The question was at which biaxial strain in its plane the mean nearest-neighbour distance of CrAsS4 (single layer) comes to 2.265 Å, within 0.001 Å. We answered it with MACE-MPA-0 calculations in MACE 0.3.16. Runs can be performed at 0, +0.75, +1.5 and +2.25 %, and at no other setting.

At 0 %, the first calculation gave 2.258 Å. So far the result is too low. It is known that stretching a crystal usually moves its atoms apart. The search therefore moves to +0.75 %. There the value is 2.261 Å. From the last two runs, a linear estimate puts the target at about +1.75 %. The run at the nearest setting, +1.5 %, yielded 2.265 Å. This meets the tolerance. In total, the search required three runs.